For Ga6PN5 (Cm), the strain along [010] under uniaxial stress is sought at which a volume per atom of 12.79 Å³ is obtained, with a tolerance of 0.01 Å³. All runs were carried out with PBEsol in VASP 6.6.1. The settings accessible to the calculations are restricted to 0, +1.5, +3 and +4.5 %.

A first run at 0 % gives 12.61 Å³.

The last value was found to be too low. This points to the side of +3 %, because stretching a crystal usually gives it more volume, and a value of 12.79 Å³ was obtained with that setting. The result therefore agrees with the target of 12.79 Å³ within the tolerance, so no further runs were made. In total, two runs were required.